## Screening crystals that contain tellurium by volume per atom

We look for a crystal among 12 crystals that contain tellurium with a volume per atom of 28.99 Å³. A deviation of up to 0.40 Å³ is accepted. Each candidate is calculated separately with SIESTA at the PBE+D3 level.

Known values of mean atomic mass for the candidates:

```
candidate           mean atomic mass (u)
ZnCdTeSe (R3m)                     96.09
BiSbTe2Se (P2/m)                  132.98
Mg6TeSeS4 (R3)                     40.05
TeSe (C2)                         103.29
Zn3HgTeS3 (Cm)                     77.56
InAuTeSe (P3m1)                   129.59
Cd4Hg3Te6Se (Cm)                  135.43
InBi2SbTe6 (Pm)                   142.01
Al2TeSe (R3m)                      65.13
HgTe (zinc blende)                164.09
Zn3Te2Se (Cmc2_1)                  88.39
Al8Te3Se3S2 (Pm)                   56.23
```

In earlier results for crystals that contain tellurium, candidates whose mean atomic mass is higher mostly have a volume per atom that is larger. We rely on this when choosing.

The search begins with TeSe, which gives 29.61 Å³. Since the value is too high, we look for a lower mean atomic mass. ZnCdTeSe has 96.09 u. It gives 29.21 Å³. The result is close enough to the target. So this crystal is the one we wanted.